# Al2O3 (R-3c): finding the pressure for a given lattice parameter c

Find the pressure that brings the lattice parameter c of Al2O3 (R-3c) to 12.87 Å within 0.01 Å. Calculations use rigid-ion Morse in LAMMPS 22 Jul 2025. The available settings are 0, 3, 6, 9 and 12 GPa. Runs cannot be performed anywhere else.

The first run, at 12 GPa, gives 12.83 Å.

At present the value is too low. It is known that pressure usually shortens the lattice parameters, so the search moves to 9 GPa. This gives 12.87 Å.

The result agrees with the target of 12.87 Å within the tolerance, so no further runs are needed.